Finding the biaxial strain in its plane at which GeSnBi4Te8 (single layer) reaches a set ionisation energy

Using r2SCAN in GPAW 26.7.0, runs at several settings of biaxial strain in its plane are made until the ionisation energy of GeSnBi4Te8 (single layer) lies within 0.01 eV of 5.11 eV. Only the following settings are available: 0, +1.2, +2.4 and +3.6 %.

A first calculation at +1.2 % yields 5.20 eV. One run cannot tell which way lowers the value, so the next is at +2.4 %. It gives 5.29 eV. Drawing a straight line through the last two results puts the target at about 0.0 %, so 0 % is run next and gives 5.11 eV. That result is close enough to the target of 5.11 eV, and the search stops after three runs.

The table below collects every run from the steps above, in the order they were carried out.

| strain (%) | ionisation energy (eV) |
|---|---|
| 1.2 | 5.20 |
| 2.4 | 5.29 |
| 0 | 5.11 |